## Volume per atom of SrZrAl2O6 (R32) as a function of pressure

At which pressure does the volume per atom of SrZrAl2O6 (R32) reach 10.202 Å³, within 0.040 Å³? Rigid-ion Morse calculations in LAMMPS are used to find out. Calculations are available only at 0, 4, 8 and 16 GPa.

Starting from 0 GPa gives 10.398 Å³.

The current value is too high. It is known that pressure lowers the volume per atom. Accordingly, 8 GPa comes next and yields 10.008 Å³.

A straight line through the last two runs reaches the target at about 4.0 GPa. The nearest available setting is 4 GPa, which gives 10.192 Å³.

The tolerance is met, and the search concludes.